Tuning the transverse strain of Ta2O5 (Cmmm) by strain along [010] under uniaxial stress

Aim: to find the strain along [010] under uniaxial stress at which the transverse strain of Ta2O5 (Cmmm) reaches 0.525 %, within 0.050 %. Method: PBEsol calculations in CP2K 2026.2. The available settings are limited to -2, -1, +1 and +2 %, and each run uses one of these.

An initial run at +2 % returns −0.541 %.
The current result is too low. It is known that a crystal that is stretched in one direction usually shrinks across it, so the search moves to +1 %, where the value is −0.274 %.
On a linear estimate the target lies at about −2.0 %. Of the settings available, −2 % is nearest. It gives 0.549 %.
With this result inside the tolerance, the search is concluded.

All calculations performed are summarised in the following table, in chronological order.

| strain (%) | transverse strain (%) |
|---|---|
| 2 | −0.541 |
| 1 | −0.274 |
| −2 | 0.549 |